Which of 8 crystals of space group P3m1 that contain sulfur has a formation energy of −0.2507 eV/atom, within 0.0200 eV/atom? The formation energy is determined for one candidate at a time with VASP using PBE+D4.

Earlier calculations provide the volume per atom for every candidate, as summarised below.

\begin{tabular}{lr}
\hline
candidate & volume per atom (Å³) \\
\hline
ZnHgS2 & 22.520 \\
MgHgS2 & 24.122 \\
Ga3InS4 & 22.344 \\
CdHgTeS & 30.167 \\
Al2SeS & 22.901 \\
CuHgTeS & 24.914 \\
CdHgS2 & 25.591 \\
AlBiS3 & 23.595 \\
\hline
\end{tabular}

Since earlier results for crystals of space group P3m1 that contain sulfur show that those with a larger volume per atom mostly have a higher formation energy, the volume per atom of each candidate offered a guide to where its formation energy would lie.

The first calculation, for CdHgS2, returns −0.4396 eV/atom.

Because the last value is too low, CdHgTeS is chosen next for its larger volume per atom of 30.167 Å³, yielding −0.2615 eV/atom.

This value matches the target of −0.2507 eV/atom within the tolerance, so this crystal is the one sought.